**Screening crystals of three elements for a target transverse speed of sound**

The question is which of 11 crystals of three elements has a transverse speed of sound of 2.96 km/s, within 0.06 km/s. The transverse speed of sound is calculated for one candidate at a time with PET-OMat-S in UPET 0.3.1.

The table below lists the mean nearest-neighbour distance for each candidate, taken from earlier calculations.

```
candidate  structure  mean nearest-neighbour distance (Å)
CuAgSb2        P-3m1                               2.7476
Ni2RuSi6      I4/mmm                               2.3696
Ni3Sn2Sb2         Cm                               2.5964
Fe2NiPd         Pmm2                               2.5627
BeCuS2         P-4m2                               2.1456
HfSn5N8          I-4                               2.0628
InCuPd2       I4/mmm                               2.7622
NiCuSn8         C222                               2.7512
HfVN2            R3m                               2.0038
CoNi4Si10     I4/mmm                               2.3277
ThAl8Fe4      I4/mmm                               2.6134
```

The choice draws on earlier results for crystals of three elements: those with a larger mean nearest-neighbour distance mostly show a lower transverse speed of sound.

1. The search opens with InCuPd2, which gives 2.11 km/s.
2. The value lies below the target, so the search turns to a smaller mean nearest-neighbour distance and takes Ni2RuSi6, at 2.3696 Å. This gives 2.65 km/s.
3. From a linear estimate through the last two results, the target lies near a mean nearest-neighbour distance of 2.1442 Å. The closest remaining candidate is BeCuS2, at 2.1456 Å, which gives 2.91 km/s.

Its value matches the target of 2.96 km/s within the tolerance, so the search ends here.